### Matching a wanted defect formation energy among zinc vacancies

We have 11 zinc vacancies and want one with a defect formation energy of 3.838 eV, give or take 0.200 eV. Each candidate gets its own r2SCAN calculation in the unnamed plane-wave code. Earlier calculations already give the outward shift of the neighbours of each candidate, listed below.

<table>
<tr><th>candidate</th><th>crystal structure</th><th>defect</th><th>mean outward shift of neighbours (Å)</th></tr>
<tr><td>Zn5TeSe3S</td><td>Imm2</td><td>Zn vacancy (site 2 of 5), cell of 29 atoms</td><td>-0.23</td></tr>
<tr><td>ZnHg2Te3</td><td>Cm</td><td>Zn vacancy (site 1 of 2), cell of 23 atoms</td><td>-0.14</td></tr>
<tr><td>ZnCO3</td><td>R-3c</td><td>Zn vacancy, cell of 39 atoms</td><td>0.13</td></tr>
<tr><td>Zn3CdAs8</td><td>C222</td><td>Zn vacancy (site 2 of 2), cell of 23 atoms</td><td>0.07</td></tr>
<tr><td>Zn2SnO4</td><td>spinel</td><td>Zn vacancy, cell of 27 atoms</td><td>0.16</td></tr>
<tr><td>MgZnTe2</td><td>R3m</td><td>Zn vacancy (site 1 of 2), cell of 31 atoms</td><td>-0.02</td></tr>
<tr><td>Zn3TeO6</td><td>R3</td><td>Zn vacancy (site 3 of 3), cell of 39 atoms</td><td>0.15</td></tr>
<tr><td>ZnCuAgPt</td><td>Pmm2</td><td>Zn vacancy, cell of 31 atoms</td><td>-0.03</td></tr>
<tr><td>Mg2Zn3O5</td><td>R3m</td><td>Zn vacancy (site 2 of 3), cell of 29 atoms</td><td>0.22</td></tr>
<tr><td>MgZn5O6</td><td>Cm</td><td>Zn vacancy (site 2 of 5), cell of 35 atoms</td><td>0.28</td></tr>
<tr><td>Zn5Cd2Se2S5</td><td>R3m</td><td>Zn vacancy (site 1 of 5), cell of 41 atoms</td><td>0.02</td></tr>
</table>

Earlier results for zinc vacancies show that those with a larger outward shift of the neighbours mostly have a higher defect formation energy as well. This trend guides the choice of candidates.

The Zn vacancy in Zn5Cd2Se2S5 goes first, with a defect formation energy of 4.467 eV. Since the value lies above the target, we choose the Zn vacancy in ZnCuAgPt for its smaller outward shift of the neighbours, -0.03 Å. Its result is 1.200 eV. A straight line through the last two results puts the target at an outward shift of the neighbours of about 0.01 Å. Of the remaining candidates, the Zn vacancy in MgZnTe2 comes nearest with -0.02 Å, and it gives 2.886 eV. Here the trail runs out. To reach 3.838 eV, the crystal should have an outward shift of the neighbours between -0.02 Å and 0.02 Å, judging by the results so far and the rule that steers the search. None of the remaining candidates lies in that range. The nearest result comes from the Zn vacancy in Zn5Cd2Se2S5, which reaches 4.467 eV.